**Biaxial strain in the (001) plane as a handle on the minimum direct gap of Si7SnC8 (Pm)**

The question here is which biaxial strain in the (001) plane brings the minimum direct gap of Si7SnC8 (Pm) to 1.63 eV, with a tolerance of 0.01 eV. The runs were done with PBE in GPAW 26.7.0. We can run the calculations at -1.5, -0.75, 0, +0.75 and +1.5 %, and at no other settings.

The first run, at 0 %, gives 1.58 eV. This is too low, and one run does not tell us which way to go. A second run at +0.75 % gives 1.64 eV. That is close enough to the target of 1.63 eV, and the search stops. If we interpolate between the runs, 1.63 eV itself corresponds to about +0.625 %.